Screening crystals that contain zinc for a chosen value of formation energy

Among 8 crystals that contain zinc, we look for one whose formation energy is -0.67 eV/atom, allowing 0.10 eV/atom. Each candidate's formation energy is calculated in turn using r2SCAN in the unnamed code. The following table gives the mean nearest-neighbour distance of every candidate, as found in earlier calculations.

| candidate | structure | mean nearest-neighbour distance (Å) |
|---|---|---|
| Zn2InAgSe4 | Cm | 2.4839 |
| Mg3ZnO4 | Pm-3m | 2.1114 |
| SrZnSi | P6_3/mmc | 2.7603 |
| Ta2ZnMo | Heusler | 2.7723 |
| TiZn3 | Fm-3m | 2.6535 |
| Mg7ZnSe8 | Cmmm | 2.7083 |
| Zn3Al3SbAs2Se3 | Cm | 2.4542 |
| Ca3ZnF8 | Pm-3m | 2.2578 |

For crystals that contain zinc, earlier results indicate that the mean nearest-neighbour distance and the formation energy mostly rise together, with a larger mean nearest-neighbour distance going with a higher formation energy. We let this guide the search.

The first candidate is Ta2ZnMo, whose formation energy comes out at 0.01 eV/atom. The value is too high. A smaller mean nearest-neighbour distance should help, so we take TiZn3, whose mean nearest-neighbour distance is 2.6535 Å, and obtain -0.11 eV/atom. That is too high, so the next candidate should have a smaller mean nearest-neighbour distance: Zn3Al3SbAs2Se3, with 2.4542 Å, which gives -0.67 eV/atom. For Zn3Al3SbAs2Se3 we obtain -0.67 eV/atom, close enough to -0.67 eV/atom, so the search is complete after three runs.